The task is to find, among 11 films that contain selenium, a crystal with an electron affinity of 3.72 eV, give or take 0.06 eV. Calculations with PBEsol, carried out in VASP, are made for one candidate after another.

The band gap of every candidate is already known from earlier calculations, as the following table shows.

```
candidate          crystal structure                    film  band gap (eV)
ZnCd4Te4Se(11-20)                R3m                   6.7 Å           1.49
SnSe2(110)                     I-42d                  10.2 Å           1.09
Mg4TeSe3(010)                     Cm                   6.4 Å           2.45
TeSe5(100)                        C2                  15.8 Å           0.35
Zn3Se2S(10-10)                     –  10 Å, S at the surface           1.84
Pb5Te2Se3(100)                  C2/m                  12.7 Å           0.92
Zn5SeS4(100)                    Imm2                   5.7 Å           2.22
Sn5Se4S(11-20)                  R-3m                   8.4 Å           0.67
GeSe(11-20)                      R3m                   9.8 Å           0.49
Zn4CdSe5(100)                  I-4m2                   4.0 Å           2.13
CaSe(001)                  rock salt                   8.8 Å           2.11
```

In earlier results for films that contain selenium, a larger band gap has mostly been accompanied by a smaller electron affinity. We use this trend to decide which of the candidates to examine.

Our first calculation is for GeSe(11-20), and it returns an electron affinity of 4.25 eV.

Because the last value is too high, the next candidate should have a larger band gap. Pb5Te2Se3(100), at 0.92 eV, is chosen and yields 3.91 eV.

Drawing a straight line through the two latest results, we expect the target near a band gap of 1.16 eV. The closest remaining candidate is SnSe2(110) (1.09 eV), which yields 4.82 eV.

The result for SnSe2(110) moved away from the target, against the rule of thumb, so the band gap is clearly not all that counts. The search continues nonetheless. Since the value lies above the target, we turn to a crystal with a larger band gap, namely Zn5SeS4(100) with 2.22 eV, and obtain 3.69 eV.

This crystal is therefore the one the search was looking for.